Finding the biaxial strain in the (11-20) plane at which TeO3 (R-3c) reaches a given minimum direct gap

Calculations with WC in FLEUR MaX-R8.1 are used to find a biaxial strain in the (11-20) plane for TeO3 (R-3c). At that setting, the minimum direct gap should equal 1.91 eV within 0.03 eV. The crystal structures had been relaxed beforehand with r2SCAN. Calculations are available only at the following settings: -4.5, -3, -1.5 and 0 %.

The first setting is 0 %. It gives 1.51 eV. The value from the first run is too low. That run used the outermost setting, so nothing lies further in that direction. We therefore turn to -1.5 %, and obtain 1.72 eV. A linear estimate from the last two results points to about -2.9 %. We take the closest setting, -3 %, and obtain 1.90 eV. This is within the tolerance. No further run is needed.